Screening crystals of space group I-4m2 by minimum direct gap

Among 12 crystals of space group I-4m2, which one reaches a minimum direct gap of 1.29 eV within 0.20 eV? The minimum direct gap is calculated for a single candidate at a time, using B3LYP in VASP. All structures used here had first been relaxed with PBEsol. The table below lists the known mean atomic mass of each candidate.

\begin{tabular}{lr}
\hline
candidate & mean atomic mass (u) \\
\hline
Pb5SeS4 & 124.32 \\
Cd5SeS4 & 76.93 \\
ZrHf2SiO8 & 50.36 \\
Mg3Te2Se & 67.85 \\
Hf2TiSiO8 & 46.74 \\
MgZn2O3 & 33.84 \\
Hg3Te2Se & 155.99 \\
Mg4CdO5 & 28.96 \\
Ga3SbAs2 & 80.13 \\
Si3Ge5Sn2 & 68.48 \\
Si4Ge5Sn & 59.42 \\
Hf2SiGeO8 & 48.81 \\
\hline
\end{tabular}

Among crystals of space group I-4m2, a higher mean atomic mass has mostly gone together with a smaller minimum direct gap in earlier results. This helps us decide which candidate to try.

We start with Hf2SiGeO8, which gives 7.17 eV.

The result is above the target, so we pick a crystal with a higher mean atomic mass. Hg3Te2Se, at 155.99 u, gives 0.24 eV.

Since this falls short, the next candidate should have a lower mean atomic mass. We take Ga3SbAs2, with 80.13 u, and get 1.04 eV.

From the last two results, a straight line reaches the target at a mean atomic mass of about 56.42 u. We take Si4Ge5Sn (59.42 u), the nearest remaining candidate, and get 1.36 eV.

This crystal meets the target of 1.29 eV within the tolerance, which ends the search after four runs.